Screening of point defects in crystals that contain aluminium for a target substitution energy

The aim was to identify, among 11 point defects in crystals that contain aluminium, a crystal whose substitution energy equals 7.546 eV to within 0.300 eV. Calculations at the SevenNet-0 level were run with SevenNet 0.13.0 for one candidate at a time. For each candidate, the change in volume per atom was determined in earlier calculations. These values are listed in the following table.

```
candidate   crystal structure                                                             defect  change in volume (%)
SrAl2Si2                P-3m1                                          K-doped, cell of 30 atoms                 0.758
AlP               zinc blende                                         Zn-doped, cell of 54 atoms                 0.173
Sc3Al2N5                 R-3m                                         Ga-doped, cell of 40 atoms                 0.506
Al5SbAs4                  I-4                                         Si-doped, cell of 40 atoms                -1.060
AlAgO2               P6_3/mmc                                          S-doped, cell of 32 atoms                 3.682
AlGaAg2Se4                I-4                                         Ge-doped, cell of 32 atoms                 0.543
AlHO2                    Pa-3                                          N-doped, cell of 32 atoms                 0.545
AlN                  wurtzite                                         Si-doped, cell of 36 atoms                 4.971
AlBO3                    R-3c                                         Hg-doped, cell of 40 atoms                 6.508
Al2GaInO6                  R3                                         Sn-doped, cell of 40 atoms                 3.166
AlGa2Sb3                I-4m2  Zn-doped, −1% biaxial strain in the (001) plane, cell of 30 atoms                -0.188
```

Since, for point defects in crystals that contain aluminium, a larger change in volume per atom has mostly been accompanied by a higher substitution energy in earlier results, candidates are chosen with this in view.

Zn-doped AlGa2Sb3 was calculated first, yielding a substitution energy of 0.002 eV. The value falls short of the target. Accordingly, Hg-doped AlBO3, whose change in volume per atom is larger at 6.508 %, was calculated next and yielded 7.859 eV. The value exceeds the target. Accordingly, Si-doped AlN, whose change in volume per atom is smaller at 4.971 %, was calculated next and yielded 7.433 eV. This crystal meets the tolerance and is recorded as the result of the search, which required three runs.